## Finding a target effective hole mass among crystals of four elements

Which of 15 crystals of four elements has an effective hole mass of 0.6 mₑ, within 0.1 mₑ? We calculate the effective hole mass with vdW-DF-cx in SIESTA 5.4.2, one candidate at a time. PBE supplies the relaxed structures on which these calculations rest.

We already know the minimum direct gap of each candidate from previous calculations. The values are as follows.

| candidate | minimum direct gap (eV) |
|---|---|
| Sr2CaHf2O7 (I4mm) | 3.8 |
| Mg2Zn2Te3Se (R3m) | 1.4 |
| CaSc2ZrO6 (R32) | 3.1 |
| MgZn4CdO6 (Cm) | 0.9 |
| ZrHfSnO6 (P3m1) | 2.9 |
| Sc2Al2BN5 (R3m) | 2.1 |
| TiSnPb2O6 (Pmm2) | 1.7 |
| LiMg6GaO8 (P4/mmm) | 2.8 |
| MgZnSn2O6 (R3) | 1.9 |
| GaIn2BN4 (Pm) | 0.5 |
| Cs2SnPbCl6 (P4/mmm) | 1.4 |
| ZnBe3Te2S2 (R3m) | 1.9 |
| CsRbPb2Br6 (P4/mmm) | 1.8 |
| Al4SbAs2P (Amm2) | 0.7 |
| HfTiCd2O6 (I4/m) | 1.4 |

The choice follows a trend seen in earlier results for crystals of four elements. Those with a larger minimum direct gap mostly have a larger effective hole mass. Our first choice, ZrHfSnO6, yields 1.0 mₑ. The value is too high. Next comes LiMg6GaO8, whose minimum direct gap of 2.8 eV is smaller, and it gives 1.4 mₑ. Contrary to the rule of thumb, LiMg6GaO8 takes us further from the target. Clearly, the minimum direct gap is not all that counts. Since the value lies above the target, we move to a smaller minimum direct gap and take Sc2Al2BN5, at 2.1 eV. It yields 5.6 mₑ. Against the rule of thumb, Sc2Al2BN5 leaves us further from the target, which shows the limits of the minimum direct gap as a guide. Since the value lies above the target, we move to a smaller minimum direct gap and take GaIn2BN4, at 0.5 eV. It yields 0.2 mₑ. A straight line through the last two results puts the target at a minimum direct gap of about 0.6 eV. Of the candidates left, Al4SbAs2P comes nearest (0.7 eV), and it gives 0.2 mₑ. We need a higher value, so we choose MgZn4CdO6, with a larger minimum direct gap of 0.9 eV. Its result is 0.5 mₑ. This is the crystal we are looking for, so the search stops here.